# Selection of a crystal from crystals that contain titanium by its formation energy

A formation energy of -1.716 eV/atom, with a tolerance of 0.100 eV/atom, is to be found among 11 crystals that contain titanium. Each candidate is calculated separately with PBEsol in VASP. Values of volume per atom known from earlier calculations are listed below for each candidate:

```
candidate             volume per atom (Å³)
ZrTiO4 (R-3m)                        9.987
TiZn2PbO6 (R3)                      11.226
SrCaTi2O6 (R3m)                     11.685
TiVMnCo (P4mm)                      12.011
Ti3ZnCdO8 (R3m)                     11.901
HfTi2TaSi8 (Pm)                     14.604
Hf2Ti3N5 (R-3m)                     10.144
Hf3TiB8 (P6/mmm)                     9.431
HfTi2SiC4 (P3m1)                    12.798
BaTiGaIr (F-43m)                    18.823
Ti2TaNbAl8Ni4 (Fmm2)                14.206
```

Since earlier results for crystals that contain titanium show that a higher formation energy is mostly found together with a larger volume per atom, the candidates were chosen accordingly.

For HfTi2TaSi8, taken as the first candidate, -0.588 eV/atom is obtained. As the result is above the target, TiVMnCo was chosen next for its smaller volume per atom (12.011 Å³). This gives -0.314 eV/atom. The result for TiVMnCo moved away from the target, against the rule of thumb, so volume per atom is evidently not all that matters. The search is continued. To bring the result down, ZrTiO4 was tried, having a smaller volume per atom of 9.987 Å³. It gives -3.191 eV/atom. Taking the last two results as a straight line, the target corresponds to a volume per atom of roughly 11.025 Å³. TiZn2PbO6 (11.226 Å³) is the nearest remaining candidate, and -1.776 eV/atom is obtained for it. With the target of -1.716 eV/atom matched within tolerance, the search ends at this crystal after four runs.